Screening crystals of space group Pnma that contain bromine by band gap

Among 8 crystals of space group Pnma that contain bromine, we look for one with a band gap of 5.1 eV ± 0.1 eV. Candidates are calculated one by one with r2SCAN in the unnamed code. Table: volume per atom for each candidate, from earlier calculations.

| candidate | volume per atom (Å³) |
|---|---|
| RbPbBr3 | 36.06 |
| CsBaBr3 | 41.81 |
| CsPbBr3 | 38.48 |
| CsGeBr3 | 34.70 |
| BaBr2 | 34.56 |
| CsSnBr3 | 37.37 |
| CsSrBr3 | 39.22 |
| BiBrO | 22.44 |

The choice uses a trend from earlier results for crystals of space group Pnma that contain bromine: where the volume per atom is larger, the band gap is mostly larger.

1. Starting with BaBr2, the calculation gives 4.8 eV.
2. To raise the result, the next crystal has a larger volume per atom: RbPbBr3, 36.06 Å³, giving 3.2 eV.
3. Here the rule of thumb fails: RbPbBr3 moved the result away from the target. Volume per atom is not the whole story. The search goes on. To raise the result, the next crystal has a larger volume per atom: CsBaBr3, 41.81 Å³, giving 5.0 eV.

The search is over: this is the crystal sought. Total: three runs.